We seek, among 16 crystals of space group I-4m2, a crystal with a band gap of 3.7 eV. A deviation of 0.2 eV is accepted. Each candidate is calculated separately with HSE06, using VASP 6.6.1. Before these calculations, all structures were relaxed with LDA.

For every candidate, the mean atomic mass is already known. The table lists it.

```
candidate,mean atomic mass (u)
Al3As2P,44
Hf2TiSiO8,47
GeBiSbTe4,131
Mg2CdHg2Te5,120
In3As2P,88
Ga3As2P,65
GeSb2Te2Se2,104
Al2InSb2As,81
Ga2InSb2As,95
HfTiO4,48
ZrHfSi2O8,38
BaTiV2O8,35
ZrTiO4,34
ZrTiSe4,76
SiGe9,68
MnSe,67
```

We draw on earlier results for crystals of space group I-4m2. In these, a higher mean atomic mass usually comes with a smaller band gap. The search is guided accordingly. The search starts with In3As2P, which gives 0.9 eV. The result lies below the target. We therefore turn to a crystal with a lower mean atomic mass: Hf2TiSiO8, at 47 u. Its value is 5.7 eV. The last two results define a straight line. It reaches the target at a mean atomic mass of about 64 u. Among those left, Ga3As2P is closest, at 65 u, and gives 2.0 eV. Drawing a straight line through the last two points, we expect the target at a mean atomic mass of roughly 57 u. We take HfTiO4 (48 u), the nearest remaining. The result is 3.8 eV. The result matches the target of 3.7 eV. This crystal is the one sought.